This section finds the biaxial strain in the (100) plane that gives RbN2 (I4/mmm) a volume per atom of 21.530 Å³, within 0.030 Å³. All runs used r2SCAN as implemented in VASP 6.6.1. Only -1.5, -0.75, 0, +0.75 and +1.5 % are available as settings for the runs.

The run at −1.5 % gives 21.137 Å³. The current result is too low. Because stretching a crystal usually gives it more volume, the search moved to −0.75 %, which gave 21.279 Å³. From a straight line through the last two results, the target lies at about +0.58 %. At +0.75 %, the closest setting, the value is 21.530 Å³. The target was 21.530 Å³, and this result is within the tolerance. The search ended after three runs.